# Selecting one of the crystals of two elements by its Debye temperature

This section searches 14 crystals of two elements for a Debye temperature of 237.8 K, with a tolerance of 20.0 K. The Debye temperature is calculated for each candidate in turn, with PET-MAD-S 1.6 in UPET. The table below lists the volume per atom of every candidate, taken from earlier calculations.

| candidate | structure | volume per atom (Å³) |
|---|---|---|
| InAs | rock salt | 22.98 |
| Ge3N4 | I-43d | 11.24 |
| Cu3Au | Cu3Au type | 13.12 |
| In5Ag2 | C2/m | 22.55 |
| Mg3Pd2 | P-3m1 | 18.64 |
| TiAg3 | Imm2 | 17.01 |
| Si7Sn | I-42m | 21.75 |
| Mo4C3 | Cmmm | 11.09 |
| Nb2Mo3 | I4/mmm | 16.64 |
| Mg3P2 | P-3m1 | 19.39 |
| NiP2 | Pa-3 | 13.48 |
| CdTe | P3_121 | 31.37 |
| TaCu5 | P6_322 | 12.68 |
| TiSi | Pnma | 14.82 |

The choice is guided by a trend seen in earlier results for crystals of two elements: those with a larger volume per atom mostly show a lower Debye temperature. For the first candidate, Nb2Mo3, the result is 341.7 K. Since the value is too high, the search turns to a larger volume per atom, choosing Mg3P2 (19.39 Å³). It gives 479.0 K. The result for Mg3P2 moved away from the target, against the rule of thumb, so the volume per atom is not all that counts. The search continues. To bring the value down, a crystal with a larger volume per atom is chosen: InAs, at 22.98 Å³. It gives 245.1 K. This crystal is the one that was looked for, so the search ends after three runs.